**Finding a crystal with a target density among crystals of three elements**

We search 10 crystals of three elements for a density of 8.602 g/cm³, within 0.200 g/cm³, and calculate the density for one candidate at a time with PBE in the unnamed plane-wave code. Before the search, we collect the known mean atomic mass of every candidate in a table.

| candidate | structure | mean atomic mass (u) |
|---|---|---|
| Ba3Sn2O7 | I4/mmm | 63.5 |
| NbVW2 | C2/m | 127.9 |
| YScO3 | I4/mcm | 36.4 |
| LuTaO4 | C2 | 70.0 |
| Sc3GaN4 | Cmmm | 32.6 |
| Fe2CoNi2 | Cm | 57.6 |
| Si4SnC3 | Cm | 33.4 |
| AlIn2N3 | Cmc2_1 | 49.8 |
| TaVC2 | P3m1 | 64.0 |
| Ga2In3P5 | I-4m2 | 63.9 |

The choice follows a trend from earlier results. In crystals of three elements, the density is mostly higher when the mean atomic mass is higher.

1. For the first candidate, Si4SnC3, we obtain 3.878 g/cm³.
2. The value falls short of the target. We therefore try LuTaO4, which has a higher mean atomic mass of 70.0 u, and obtain 9.019 g/cm³.
3. We fit a straight line to the last two results and obtain a mean atomic mass of about 67.0 u for the target. The closest remaining candidate, TaVC2 with 64.0 u, gives 8.455 g/cm³.

This matches 8.602 g/cm³ within the tolerance, so the search ends here after three runs.